Which share of Ge replaced by Si gives LiFe6Ge4 (R-3m) the shear modulus we want?

The task is to find the share of Ge replaced by Si at which LiFe6Ge4 (R-3m) has a shear modulus of 74 GPa, within 1 GPa, using PET-OMat-S calculations in UPET. The search is confined to 25, 50, 75 and 100 %, as these are the only settings at which runs can be made.

The first run, at 50 %, gives 65 GPa. Since the result falls short and one run cannot tell the direction, another run at 75 % is made. The result is 66 GPa. That was a move in the right direction, only too short. A run further on, at 100 %, yields 73 GPa. This lands close enough to the target of 74 GPa, and the search stops there.